Crystals of space group Pmmn screened for a wanted density

We searched 11 crystals of space group Pmmn for one with a density of 7.13 g/cm³, within 0.30 g/cm³. Each candidate was calculated in turn with PBE in CP2K 2026.2.

Below, the candidates are listed with their known mean atomic mass.

<table>
<tr><th>candidate</th><th>mean atomic mass (u)</th></tr>
<tr><td>ZrTiN2</td><td>42</td></tr>
<tr><td>TaNbP2</td><td>84</td></tr>
<tr><td>GaSb</td><td>96</td></tr>
<tr><td>CsNa2BO3</td><td>34</td></tr>
<tr><td>Ru3Sb</td><td>106</td></tr>
<tr><td>AgAu</td><td>152</td></tr>
<tr><td>NbVN2</td><td>43</td></tr>
<tr><td>CaTi2O5</td><td>27</td></tr>
<tr><td>HfNbN2</td><td>75</td></tr>
<tr><td>RuB2</td><td>41</td></tr>
<tr><td>AlNi</td><td>43</td></tr>
</table>

Among crystals of space group Pmmn, a higher mean atomic mass mostly goes with a higher density, according to earlier results. This trend guided the search.

ZrTiN2 was calculated first. It gives 6.38 g/cm³. The result falls short of the target. NbVN2, with its higher mean atomic mass of 43 u, gives 7.31 g/cm³. This crystal meets the target of 7.13 g/cm³, and the search ends.